Here the candidates are 15 crystals that contain carbon, and the target is a density of 7.6 g/cm³ within 0.3 g/cm³. We compute it with LDA in SIESTA 5.4.2 for one crystal at a time.

Below is the mean atomic mass of each candidate, known before the search starts.

\begin{tabular}{lr}
\hline
candidate & mean atomic mass (u) \\
\hline
V3CN2 (Amm2) & 32 \\
TaNbC2 (R-3m) & 74 \\
Nb2VCN2 (P-6m2) & 46 \\
ZrTiC2 (P4/mmm) & 41 \\
Ti7C2N5 (C2/m) & 31 \\
TiSiC2 (R3m) & 25 \\
MgCdC2O6 (R-3) & 26 \\
NbBiC2 (R3m) & 81 \\
Hf3Ta3Ge2C4 (P3m1) & 106 \\
ZrTaAlC (P-6m2) & 78 \\
Ta2CN (C2/m) & 97 \\
SiGe3C2 (P3m1) & 45 \\
Ti3Ta3Al2C4 (P-3m1) & 66 \\
GeSiC2 (P3m1) & 31 \\
Ga2CS (P3m1) & 46 \\
\hline
\end{tabular}

Previous results for crystals that contain carbon indicate that the density is mostly higher when the mean atomic mass is higher. That helps us choose among the candidates. We start with TaNbC2 and obtain 11.4 g/cm³. The value exceeds the target, so SiGe3C2, with a lower mean atomic mass of 45 u, comes next and gives 5.0 g/cm³. The linear estimate through the last two points is a mean atomic mass of about 57 u. We calculate Ti3Ta3Al2C4, whose mean atomic mass of 66 u is closest, and get 8.7 g/cm³. The value exceeds the target. Next is Nb2VCN2, with a lower mean atomic mass, namely 46 u. The calculation gives 7.7 g/cm³. The search ends here, since this is the crystal we wanted.